## Screening films that contain magnesium by surface energy

Which of 10 films that contain magnesium has a surface energy of 0.56 J/m², within 0.01 J/m²? I calculate the surface energy with PBE in VASP, one candidate at a time. The table gives the mean nearest-neighbour distance of each candidate, taken from earlier calculations.

| candidate | crystal structure | film | mean nearest-neighbour distance (Å) |
|---|---|---|---|
| Mg2Zn(10-10) | P-62m | 13.9 Å | 2.83 |
| MgC2(001) | I4/mmm | 8.4 Å | 1.57 |
| Mg3Cd(0001) | P6_3/mmc | 12.7 Å | 3.13 |
| MgGeO3(001) | C2/m | 11.9 Å | 1.88 |
| MgAl(11-20) | R-3m | 9.1 Å | 2.89 |
| Mg5Ge(10-10) | R32 | 6.3 Å | 2.81 |
| BaMg2P2(11-20) | P-3m1 | 6.6 Å | 2.69 |
| LiMg2(10-10) | R32 | 4.7 Å | 2.95 |
| Mg2ZnCdS4(11-20) | P3m1 | 10.1 Å | 2.40 |
| Mg3Zn2O5(110) | I4/mmm | 6.4 Å | 2.12 |

In earlier results for films that contain magnesium, the surface energy mostly falls as the mean nearest-neighbour distance rises, so a larger mean nearest-neighbour distance points to a lower surface energy. I picked candidates on that basis.

I start with MgGeO3(001), whose surface energy comes out at 0.86 J/m². Since the value is above the target, I choose Mg2Zn(10-10), whose mean nearest-neighbour distance is larger at 2.83 Å. Its result is 0.68 J/m². Too high, so next comes Mg3Cd(0001) with a larger mean nearest-neighbour distance of 3.13 Å, giving 0.56 J/m². With this result, the search is complete. This is the crystal I was after.